### Adjusting the biaxial strain in the (0001) plane to reach a target in-plane stress in TaNb4P5 (P-6m2)

At which biaxial strain in the (0001) plane does the in-plane stress of TaNb4P5 (P-6m2) reach -3.537 GPa, within 0.600 GPa? To answer this I ran calculations with PBEsol in VASP. The calculations can only be carried out at -2, -1, +1 and +2 %, so the answer is limited to these settings.

A first run at +2 % gave a value of 5.002 GPa. With the result too high, I relied on the fact that more stretching needs more tensile stress. That points towards -1 %, which gave -3.273 GPa. As this is within the tolerance, no further runs were needed. The search took two runs in total.